Calculations with MEAM in LAMMPS are used to determine the share of Si replaced by C at which the volume per atom of Si (diamond) comes to 10.62 Å³, within a tolerance of 0.70 Å³. For this question we are restricted to runs at 0, 37.5, 50 and 100 %.

We begin at 100 %, where the calculation yields 5.62 Å³.

With the first setting at the end of the range giving a value that is too low, there is only one direction left in which to look. The search therefore continues with 37.5 %, which yields 12.81 Å³.

A straight line through the last two runs reaches the target at about 57 %. The nearest available setting is 50 %, and there the result is 10.36 Å³.

The result is close enough to the target value of 10.62 Å³ to fall within the tolerance, and the search is complete after three runs.